The biaxial strain in the (0001) plane is adjusted until the volume per atom of Ga3InSeS3 (P3m1) lies within 0.05 Å³ of 24.48 Å³. Each run uses optB88-vdW as implemented in SIESTA. Each calculation must use one of the settings -0.8, 0, +0.8 and +1.6 %. Settings outside this list are not available.

The search begins at -0.8 %, which gives 24.35 Å³.

The last result was too low. The correction follows from the fact that stretching a crystal usually gives it more volume. The next run was made at +0.8 %. This gave 24.90 Å³.

The target falls between the values obtained at -0.8 % and +0.8 %. A run at 0 %, which lies in between, gives 24.62 Å³.

The target of 24.48 Å³ is not reached within the tolerance by any available setting. It lies between the results for -0.8 % and 0 %, which are neighbours in the range. The result for -0.8 % is nearer, at 24.35 Å³. A linear estimate puts the target at about -0.41 %.